At which share of O replaced by H does the maximum gap near the Fermi level of SiO2 (rutile) reach 5.890 eV, within 0.100 eV? HLE17 calculations in VASP answer this. Relaxation of the crystal structures was done first, with r2SCAN. Calculations are available only at the following settings: 0, 6.25, 12.5 and 25 %.

A first run is made at 25 %. It gives 3.057 eV. A value that is too low at an extreme setting leaves one direction open. The search moves to 6.25 %, which gives 4.010 eV.

The change was in the right direction but too small. Going on to 0 % gives 5.882 eV. With this value inside the tolerance, the search is complete after three runs.

The following table gives every run in order of execution.

| share replaced (%) | max. gap near the Fermi level (eV) |
|---|---|
| 25 | 3.057 |
| 6.25 | 4.010 |
| 0 | 5.882 |